The search covers 10 crystals that contain zinc and stops at one whose minimum direct gap is 0.666 eV, within 0.080 eV. Calculations use r2SCAN in VASP, one candidate per run. Before these calculations, all structures had been relaxed with PBE. Each candidate's mean atomic mass is available in advance and appears in the table below.

| candidate | mean atomic mass (u) |
|---|---|
| ZnCdO2 (Cm) | 52.4 |
| MgZn2Hg3S6 (P3m1) | 79.1 |
| Zn5CdO6 (Cm) | 44.6 |
| MgZn2O3 (Imm2) | 33.8 |
| Zn2Al2GaInO8 (Pm) | 35.5 |
| ZnSiO3 (Ibam) | 28.3 |
| ZnSnO3 (R-3) | 46.4 |
| TiZnBi2O6 (P4mm) | 62.7 |
| BaZnPF (P4/nmm) | 63.2 |
| ZnIn2O4 (spinel) | 51.3 |

Among crystals that contain zinc, a higher mean atomic mass mostly goes with a smaller minimum direct gap, according to earlier results. This guides the choice of candidates. The first run, for ZnSiO3, yields a minimum direct gap of 4.042 eV. The result is too high, so the next candidate has a higher mean atomic mass: MgZn2Hg3S6, with 79.1 u. It gives 0.681 eV. This crystal is the one that was looked for, and the search ends after two runs.